## The thickness of a film with (100) faces at which MoP2 (C2/m) reaches a given surface energy

At which thickness of a film with (100) faces does the surface energy of MoP2 (C2/m) reach 1.324 J/m², within 0.010 J/m²? Calculations with SevenNet-l3i5 in SevenNet 0.13.0 answer this. We are restricted to the settings 3.7, 7.4, 11.2 and 14.9 Å, since these are the only ones for which calculations can be run.

A first calculation at 14.9 Å yields 1.369 J/m².

A value that is too high at the very edge of the range leaves only one side to search. Of the settings on that side, 7.4 Å comes next. It gives 1.320 J/m². This lies within the tolerance of the target, so the search ends after two runs.